### The density of Mg2Cu2SiGeO8 (Imm2) as a function of biaxial strain in the (100) plane

In this example, runs with MACE-MPA-0 in MACE are made at different settings of biaxial strain in the (100) plane until the density of Mg2Cu2SiGeO8 (Imm2) lies within 0.01 g/cm³ of 4.61 g/cm³. Runs can be carried out at 0, +1.2, +2.4 and +3.6 %, and at no other setting.

Starting at 0 %, the calculation gives 4.68 g/cm³. The value so far is too high. Since stretching a crystal usually lowers its density, the next setting is +2.4 %, which gives 4.54 g/cm³. From a linear estimate based on the last two runs, the target should be reached at roughly +1.2 %. The nearest available setting is +1.2 %, so the next run is made there. It gives 4.61 g/cm³. Since this value is within the tolerance, no further run is needed. In total, the search took three runs.